Selection of crystals that contain vanadium by formation energy

The search seeks, among 12 crystals that contain vanadium, one with a formation energy of -1.3039 eV/atom to within 0.1000 eV/atom, calculating each candidate in turn with PBE in VASP 6.6.1.

The mean nearest-neighbour distance of each candidate, known from earlier calculations, is listed below.

| candidate | mean nearest-neighbour distance (Å) |
|---|---|
| V3Ga (P6_3/mmc) | 2.631 |
| TiVSi (half-Heusler) | 2.600 |
| ZrVMn (Imma) | 2.655 |
| TaVS5 (I4mm) | 2.236 |
| HfVN2 (Pmmm) | 2.189 |
| VAl2SbO8 (P3m1) | 1.737 |
| V2W (cubic Laves) | 2.613 |
| BaSrTiVO6 (Pmmm) | 2.125 |
| TiVO4 (Imm2) | 1.915 |
| Ca3VSbO7 (I4mm) | 2.064 |
| Ba2VNiO6 (P4/mmm) | 2.095 |
| Ti2TaVSi4 (Pmmm) | 2.550 |

Among crystals that contain vanadium, a larger mean nearest-neighbour distance has mostly gone with a higher formation energy in earlier results. The choice of candidates follows this rule.

1. The first calculation, of BaSrTiVO6, yields -2.9241 eV/atom.
2. Since the value is too low, Ti2TaVSi4 follows, with its larger mean nearest-neighbour distance of 2.550 Å. The result is -0.3999 eV/atom.
3. To lower the result, TaVS5, with a smaller mean nearest-neighbour distance of 2.236 Å, is calculated next: -0.4236 eV/atom.
4. Too high, so the search turns to a smaller mean nearest-neighbour distance, choosing HfVN2 (2.189 Å), which gives -1.3626 eV/atom.

This meets the target of -1.3039 eV/atom within the tolerance, so the crystal is the one looked for.